Using PBEsol in VASP 6.6.1, we calculate the ionisation energy of one candidate at a time, looking among 12 films that contain lead for one that gives 5.044 eV within 0.070 eV. The following table collects the band gap of each candidate from earlier calculations.

```
candidate	crystal structure	film	band gap (eV)
Sn4Pb2Te3Se3(110)	P2/m	7.6 Å	0.5
SnPbTe2(110)	–	10 Å, Sn at the surface	0.2
CaPbS2(11-20)	R-3m	4.1 Å	2.6
Pb3TeSeS(110)	I4mm	9.3 Å	0.7
Pb5TeSe2S2(11-20)	R-3m	8.6 Å	1.1
Mg2Pb(111)	antifluorite	8.0 Å	0.2
WPbO4(001)	I4_1/a	8.9 Å	3.0
PbTe(100)	NiAs type	8.9 Å	0.6
PbS(001)	rock salt	8.9 Å	0.9
Pb2TeSe(110)	P4mm	12.7 Å	0.6
Cd2PbS3(100)	Imm2	8.4 Å	1.8
PbHBrO(100)	Pnma	3.6 Å	2.6
```

A useful pattern from earlier results: among films that contain lead, a larger band gap mostly comes with a higher ionisation energy. We will use this as a guide.

To begin, we take PbTe(100), which gives 4.494 eV. Since the value falls short, we look for a larger band gap. Pb5TeSe2S2(11-20) has 1.1 eV, and its result is 4.715 eV. A linear estimate from the last two results suggests a band gap of about 1.8 eV. Among the crystals still left, Cd2PbS3(100) is nearest, at 1.8 eV. Its result is 5.108 eV. We are now close enough to the target of 5.044 eV, and this crystal is the one we wanted.